The search concerns 15 crystals of space group C2, and the goal is a band gap of 3.63 eV, within 0.20 eV. With WC in Quantum ESPRESSO, the candidates are calculated one at a time. Relaxation of the crystal structures had been carried out with PBEsol before the present calculations. Each candidate's mean atomic mass is known beforehand and appears in the table below.

| candidate | mean atomic mass (u) |
|---|---|
| ScGaSi2O7 | 26 |
| ZnHg2Te3 | 142 |
| Na5LiBr2Cl4 | 35 |
| Si2Ge3SnN8 | 36 |
| V2AuSbO7 | 48 |
| SnSiO4 | 35 |
| MgZn2O3 | 34 |
| CdSn2TeSe2 | 106 |
| Ga2In4Sb3As3 | 99 |
| ScInSi2O7 | 30 |
| Y2TaNbO8 | 48 |
| Si2SnO6 | 30 |
| ZrSnSe2S2 | 72 |
| B3BiO6 | 34 |
| Nb2WCN2 | 68 |

In the search that follows, one guide is the trend seen earlier for crystals of space group C2: where the mean atomic mass is higher, the band gap is mostly smaller.

1. The search starts with MgZn2O3. Its band gap is 1.38 eV.
2. Since the value falls short of the target, the search moves to ScInSi2O7, whose mean atomic mass of 30 u is lower. Its result is 3.58 eV.

Since this falls within the tolerance, the search is complete and this crystal is the answer.